Which of the crystals that contain aluminium reaches a given elastic constant C33

The runs below search 12 crystals that contain aluminium for one whose elastic constant C33 is 201.5 GPa, allowing 10.0 GPa either way. Each run covers one candidate and uses SevenNet-l3i5 in SevenNet 0.13.0.

Earlier calculations give the mean nearest-neighbour distance for every candidate, as shown in the following table.

\begin{tabular}{lr}
\hline
candidate & mean nearest-neighbour distance (Å) \\
\hline
Al2Co2Cu (I4/mmm) & 2.4772 \\
AlAgAu (R3m) & 2.6648 \\
Al4CoIr2 (R-3m) & 2.5419 \\
Al2SbP (P-4m2) & 2.4952 \\
ZnAlFe2Co4 (P4/nmm) & 2.4524 \\
Al3Cu3Rh2 (P-6m2) & 2.4843 \\
Sr2TaAlO6 (P4/mcc) & 2.1138 \\
Al3Ga2N5 (R3m) & 1.9138 \\
TiNbAl2Co8 (P3m1) & 2.4203 \\
ZrHfAlN3 (P3m1) & 2.1547 \\
Hf8Al4CN3 (P-3m1) & 2.4242 \\
Al2GaInSb4 (R3m) & 2.7102 \\
\hline
\end{tabular}

Among crystals that contain aluminium, earlier results suggest that the elastic constant C33 mostly falls as the mean nearest-neighbour distance rises. The search uses this to choose the next candidate.

The first candidate is Sr2TaAlO6, and its elastic constant C33 comes out as 320.1 GPa. Too high, so the next choice is TiNbAl2Co8, whose mean nearest-neighbour distance is larger (2.4203 Å). The result is 270.7 GPa. The last result is too high, so a crystal with a larger mean nearest-neighbour distance is next: Al4CoIr2, whose mean nearest-neighbour distance is 2.5419 Å. It gives 260.8 GPa. That is above the target. The next candidate therefore has a larger mean nearest-neighbour distance: AlAgAu, at 2.6648 Å, which gives 198.6 GPa. This crystal meets the target of 201.5 GPa, which ends the search.